The following question is considered: at which share of Ga replaced by Al is a formation energy of -0.1917 eV/atom obtained for HfZn3Ga3 (R-3m), within 0.0020 eV/atom? It is answered by calculations with r2SCAN+SOC in the unnamed code. The settings open to calculation are restricted to 0, 33.3, 66.7 and 100 %.

The starting point is 100 %, for which -0.1531 eV/atom is found. The first run was made at the outermost setting available, and the value it gave lies above the target. Only settings on one side therefore remain, and the next run is made at 33.3 %, which gives -0.1835 eV/atom. A straight line through the last two runs reaches the target at about 15 %. The nearest available setting is 0 %, which gives -0.1917 eV/atom. The deviation from the target of -0.1917 eV/atom is within the tolerance, so the search stops here, after three runs in all.